The search covers 14 crystals of space group R-3m that contain tellurium, with a density of 5.7 g/cm³, within 0.1 g/cm³, as the aim. One candidate at a time is calculated with PET-MAD-S 1.6 in UPET. Already known for each candidate is the mean atomic mass, listed as follows.

```
candidate  mean atomic mass (u)
HgPbTe2                   165.7
KTe2Se6                    85.3
KYTe2                      95.8
CdPbTe2                   143.7
Pb2TeSe                   155.2
Pb2TeS                    143.5
ScInTe2                   103.7
GaCuTe2                    97.1
Sn4TeSe3                  104.9
Sn2TeSe                   111.0
Bi4Te2Se                  167.2
GeSb2Te4                  118.1
ZnPbTe2                   131.9
In2TeS                     97.3
```

Among crystals of space group R-3m that contain tellurium, a higher mean atomic mass has mostly come with a higher density in earlier results, which guides the selection.

The search starts with Pb2TeSe, which gives 8.0 g/cm³. Too high. Moving to a lower mean atomic mass, the next candidate is Sn4TeSe3 (104.9 u), which gives 6.1 g/cm³. A straight line through the two latest results suggests a mean atomic mass near 94.3 u. The remaining crystal closest to it is KYTe2 (95.8 u), with a result of 4.5 g/cm³. A linear estimate from the last two results places the target near a mean atomic mass of 102.6 u. The closest remaining candidate is ScInTe2 (103.7 u), which gives 5.7 g/cm³. The result meets the target of 5.7 g/cm³ within the tolerance, so this is the crystal sought.